Finding one of the crystals of space group P4_2/mmc with the wanted volume per atom

We have been working through 10 crystals of space group P4_2/mmc to find one with a volume per atom of 14.28 Å³, within 0.50 Å³, by calculating the volume per atom of each candidate in turn with PBEsol in GPAW 26.7.0.

For each candidate we already had the mean atomic mass, as shown in the following table.

```
candidate,mean atomic mass (u)
TiH,24
NiS,45
CsKInAgCl6,61
ZrPtSi,105
AgO,62
MoH,48
LiZn,36
SrHgN,101
TlAuPd2,154
PdO,61
```

The selection was guided by the trend seen earlier for crystals of space group P4_2/mmc, in which a higher mean atomic mass mostly comes with a larger volume per atom. The first candidate was MoH, whose volume per atom came out as 9.24 Å³. With the value below the target, we moved to SrHgN, whose mean atomic mass of 101 u is higher, and found 21.33 Å³. The last two results, joined by a straight line, suggest a mean atomic mass of about 70 u. The nearest remaining candidate is AgO (62 u), for which we found 14.31 Å³. The search therefore stopped with this crystal as the one being looked for.